Crystals with the cubic Laves structure screened by bulk modulus

We search 14 crystals with the cubic Laves structure for a crystal whose bulk modulus is 213 GPa to within 7 GPa. Each candidate is calculated separately with PET-OMat-S, using UPET. The table below gives the volume per atom for each candidate, taken from earlier calculations.

| candidate | volume per atom (Å³) |
|---|---|
| TiZn2 | 15.176 |
| In2Pb | 29.545 |
| HfZn2 | 16.523 |
| TaNb2 | 18.899 |
| HfW2 | 18.409 |
| ZrAl2 | 17.751 |
| CaPd2 | 19.319 |
| Au2Bi | 21.970 |
| LaAl2 | 22.583 |
| ZrZn2 | 16.956 |
| SrPd2 | 20.824 |
| ScFe2 | 14.020 |
| TaCo2 | 12.630 |
| KBi2 | 36.818 |

The choice is guided by earlier results for crystals with the cubic Laves structure, in which a larger volume per atom mostly goes with a lower bulk modulus. The first candidate is TiZn2, and its bulk modulus comes out as 101 GPa. The result is too low. Going to a smaller volume per atom leads us to TaCo2 (volume per atom 12.630 Å³), with a result of 213 GPa. The result is within the tolerance, so this is the crystal we were looking for.